This memo reports a search among 8 crystals that contain phosphorus for one with a band gap of 0.737 eV, to within 0.070 eV. Candidates are calculated one after another with optB88-vdW using VASP. Before these calculations, all structures were relaxed using rev-vdW-DF2.

Already available for all candidates is the mean atomic mass, shown below.

\begin{tabular}{lr}
\hline
candidate & mean atomic mass (u) \\
\hline
WPBr (P-6m2) & 98.24 \\
CdSnP2S6 (R-3) & 48.54 \\
B6PN5 (R32) & 13.82 \\
CdPbPCl (P3m1) & 96.51 \\
CdSnP2S6 (R3) & 48.54 \\
Al3B5P8 (Pmm2) & 23.92 \\
CdGePCl (P3m1) & 62.87 \\
NbPI (P-6m2) & 83.59 \\
\hline
\end{tabular}

Guided by earlier results for crystals that contain phosphorus, where a higher mean atomic mass mostly came with a smaller band gap, the search picks candidates accordingly.

CdPbPCl was calculated first and gives 0.000 eV. With the result too low, the search moves to CdGePCl, whose mean atomic mass is 62.87 u, a lower value. It yields 0.000 eV. Too low. Moving to a lower mean atomic mass, the next candidate is Al3B5P8 (23.92 u), which gives 0.763 eV. The crystal meets the requirement, so no further candidates are checked. Total: three runs.